Which of the crystals that contain nitrogen has the wanted transverse speed of sound

The task is to find, among 15 crystals that contain nitrogen, a crystal with a transverse speed of sound of 5.7 km/s, give or take 0.2 km/s. We compute the candidates one by one with r2SCAN in VASP.

Earlier calculations provide the following values of volume per atom for the candidates.

```
candidate            volume per atom (Å³)
ScInN2 (P-4m2)                      15.07
ThNCl (P4/nmm)                      19.52
BN (wurtzite)                        5.91
YAl3N4 (Cmmm)                        9.94
Ca6SiSnN2 (Fm-3m)                   22.75
Sc2AlGaN4 (P2/m)                    10.15
InB3N4 (P-43m)                       8.07
B2PN (P3m1)                          8.78
ScIn5N6 (P31m)                      15.44
YSc2InN4 (R-3m)                     12.55
WN (WC type)                        10.16
Ga3AlN4 (P-43m)                     11.18
AlIn2Si3C3N3 (P31m)                 11.82
AlGaInN3 (P6_3mc)                   12.43
Sr6BiAsN2 (Fm-3m)                   27.56
```

Earlier results for crystals that contain nitrogen show that a larger volume per atom mostly goes with a lower transverse speed of sound. This guides the choice.

We calculate WN first and get 3.4 km/s.

Below target. BN has a smaller volume per atom, 5.91 Å³, and gives 10.8 km/s.

A line through the last two points suggests a volume per atom of roughly 8.84 Å³. Among those left, B2PN is closest at 8.78 Å³ and gives 7.9 km/s.

Since the result is too high, the next candidate has a larger volume per atom: Sc2AlGaN4, at 10.15 Å³, giving 5.3 km/s.

A straight line through the last two results puts the target at a volume per atom of about 9.94 Å³. Of the remaining crystals, YAl3N4 comes nearest (9.94 Å³). It gives 5.7 km/s.

The result meets the target of 5.7 km/s, so this is our crystal.